Looking for a target longitudinal speed of sound among crystals that contain oxygen

Goal: among 11 crystals that contain oxygen, find one whose longitudinal speed of sound is 7.07 km/s, allowing 0.10 km/s either way. We run MACE-MPA-0 in MACE for one candidate at a time. Earlier calculations give the volume per atom for each candidate:

```
candidate     structure  volume per atom (Å³)
TiAlGa2O6            R3                 9.898
ScAl3Cd2O8         R-3m                11.380
Si2GeSnO8          Immm                 9.564
KSrZrNbO6        P4/nmm                14.133
Sr2RuSnO6         Fm-3m                13.340
ScNbSi2O8         I-4m2                10.836
Ta2SbAsO8            P1                13.774
LiTiSnBiO6           R3                12.378
Ba2TaGaO6        P4/mmm                13.835
LuYSc2Ta4O16         C2                11.839
ZrNb3O8            Pmmm                12.519
```

Earlier results for crystals that contain oxygen show that those with a larger volume per atom mostly have a lower longitudinal speed of sound. We use that to pick the next candidate.

The first candidate is LiTiSnBiO6, and its longitudinal speed of sound comes out as 5.28 km/s. The result is below the target, so we move to a smaller volume per atom and try TiAlGa2O6, at 9.898 Å³. It gives 7.49 km/s. Drawing a straight line through the last two points, the target should be near a volume per atom of 10.369 Å³. We take ScNbSi2O8 (10.836 Å³), the nearest one left, and get 8.74 km/s. The result for ScNbSi2O8 moved away from the target, against the rule of thumb, so the volume per atom is not all that counts here. We carry on with the search. To bring the value down, we choose a crystal with a larger volume per atom, namely LuYSc2Ta4O16 (11.839 Å³). The result is 5.55 km/s. A linear estimate from the last two results points to a volume per atom of roughly 11.361 Å³. The closest remaining candidate is ScAl3Cd2O8, at 11.380 Å³, which gives 7.02 km/s. So this crystal matches within the tolerance, and the search stops here.